For GaSe (single layer), we look for the strain along a shortest lattice vector under uniaxial stress that gives an electron affinity of 3.85 eV (within 0.01 eV). Calculations with PBEsol in GPAW will tell us. Our choice is limited to 0, +0.5, +1 and +1.5 %. Any other setting is outside what we can compute.

First try: 0 %. This gives 3.78 eV.

We started at the extreme setting. The value was too low. So we can only move in one direction, and +1 % comes next. It gives 3.85 eV.

This is close enough to the target of 3.85 eV. We stop here.